**Search among crystals that contain phosphorus for a target linear thermal expansion coefficient at 300 K**

The question is which of 8 crystals that contain phosphorus has a linear thermal expansion coefficient at 300 K of 9 ×10⁻⁶/K, within 1 ×10⁻⁶/K. The linear thermal expansion coefficient at 300 K is calculated with PET-OMAD-S in UPET 0.3.1, one candidate at a time.

Input data: the Debye temperature of each candidate, from earlier calculations.

```
candidate,structure,elastic Debye temperature (K)
NiP2,Pa-3,571.0
KRh2P2,I4/mmm,325.0
Ca2PCl,R-3m,343.5
AlGa2InP4,P-42m,373.6
Mg2PI,R-3m,303.4
B3PN2,I-4m2,1392.9
SrCaCd4P4,C2/m,301.5
Ga2InP3,P3m1,342.4
```

Guide for the search: earlier results for crystals that contain phosphorus. In these, the linear thermal expansion coefficient at 300 K is mostly smaller where the Debye temperature is higher. KRh2P2 is calculated first. It gives 17 ×10⁻⁶/K. Too high. The next pick is NiP2, whose Debye temperature is higher, at 571.0 K. It gives 9 ×10⁻⁶/K. Its value meets the target of 9 ×10⁻⁶/K within the tolerance. The search stops with this crystal.